At what biaxial strain in the (0001) plane does the Fermi velocity of CrMoCN (P3m1) reach 4.5 ×10⁵ m/s, to within 0.1 ×10⁵ m/s? In this example we answer that question with PBEsol calculations in Quantum ESPRESSO. Only the following settings are available for the runs: -2, -1, 0, +1 and +2 %.

A first run at 0 % returns 4.2 ×10⁵ m/s.

The value is too low, but with only one run we do not yet know which direction to take. A second run at -2 % gives 4.5 ×10⁵ m/s. This is within the tolerance, so the search ends here.